Goal: the thickness of a film with (001) faces at which the density of states near the Fermi level of BaPb (Cmcm) reaches 0.68 states/eV per atom, within 0.02 states/eV per atom. Calculations with PBEsol in VASP 6.6.1 answer this. Runs are possible only at 7.2, 9.6, 12 and 14.4 Å.

Run 1 at 7.2 Å gives 0.97 states/eV per atom.
Result of the first run: too high, at the end of the range of settings. The search therefore continues on the one remaining side, with 9.6 Å, which gives 0.94 states/eV per atom.
The step helped but fell short, so we go further, to 12 Å, which gives 0.69 states/eV per atom.
This is close enough to the target, and the search ends after three runs.